Search of crystals of space group P4/mmm for a crystal of given transverse speed of sound

Question: which of 12 crystals of space group P4/mmm reaches a transverse speed of sound of 2.857 km/s, within 0.070 km/s? I compute candidates one by one using MACE-MPA-0 in MACE.

Earlier calculations supply the following mean nearest-neighbour distances for the candidates.

\begin{tabular}{lr}
\hline
candidate & mean nearest-neighbour distance (Å) \\
\hline
Ta2CuW & 2.759 \\
MgZr2P3Cl & 2.589 \\
TaAl5CuW & 2.648 \\
KRu2BiO6 & 2.135 \\
Sr2Hf3PbO9 & 2.238 \\
InNi6Sn & 2.630 \\
Sr3Zr2SnO9 & 2.245 \\
CoNi6Pd & 2.493 \\
TiTaC2 & 2.195 \\
LaNdS2 & 2.908 \\
InAg6Sn & 2.998 \\
TiCo2W & 2.571 \\
\hline
\end{tabular}

Guide for the choice: in earlier results for crystals of space group P4/mmm, crystals with a larger mean nearest-neighbour distance have mostly had a lower transverse speed of sound.

My first run is for MgZr2P3Cl. The transverse speed of sound is 3.793 km/s.

Too high. I pick LaNdS2, with a larger mean nearest-neighbour distance of 2.908 Å, and get 2.591 km/s.

The linear estimate from the last two runs is a mean nearest-neighbour distance near 2.837 Å. The closest remaining candidate is Ta2CuW, at 2.759 Å. It gives 2.228 km/s.

The result of Ta2CuW moved away from the target, against the rule of thumb, so the mean nearest-neighbour distance is not all that counts. Since the value falls short, I move to a smaller mean nearest-neighbour distance and choose InNi6Sn (2.630 Å). The result is 2.833 km/s.

This is the crystal I was looking for, so the search ends here.